For WS2 (P6_3/mmc), we look for the biaxial strain in the (0001) plane that brings the band gap to 0.776 eV, within 0.003 eV. The runs are done with LDA in SIESTA. Runs can only be done at -2.4, -1.2, 0, +1.2 and +2.4 %. Nothing in between is available.

We start at 0 % and obtain 0.783 eV. This is too high, and a single run does not show which way to go. A second run at -2.4 % gives 0.855 eV. Since the last step led away from the target, we go to the other side, to +1.2 %, and obtain 0.767 eV. Between the neighbouring settings 0 % and +1.2 % the result passes 0.776 eV, yet neither lands within the tolerance. 0 % is nearer, at 0.783 eV. By straight-line interpolation, the target would be reached at about +0.5 %.